Target: a density of 10.651 g/cm³ (tolerance 0.004 g/cm³) for CuAu2Sn3 (C2/m), to be reached by adjusting the strain along [010] under uniaxial stress. Method PBEsol, code VASP 6.6.1. Runs are possible at -2, -1, 0, +1 and +2 % only.

A first calculation at -1 % yields 10.682 g/cm³. The current value is too high. Since stretching a crystal usually lowers its density, the next run uses +1 %, which gives 10.650 g/cm³. That meets the target of 10.651 g/cm³. Search complete.